## Exercise: the volume per atom of Si6GeSn (R3m) as a function of the pressure

For Si6GeSn (R3m), we look for the pressure at which the volume per atom comes to 21.8 Å³, allowing a deviation of 0.1 Å³. Each run uses PBE in GPAW 26.7.0. Calculations are available only at the following settings: 0, 1, 2 and 3 GPa.

A first calculation at 0 GPa returns 22.5 Å³. Physics tells us that pressure lowers the volume per atom. With the current value too high, the search moves to 2 GPa, which gives 22.0 Å³. Next, a straight line through the two latest points suggests about 2.8 GPa. The nearest available choice, 3 GPa, yields 21.7 Å³. We have reached the target of 21.8 Å³ within the tolerance, so we stop.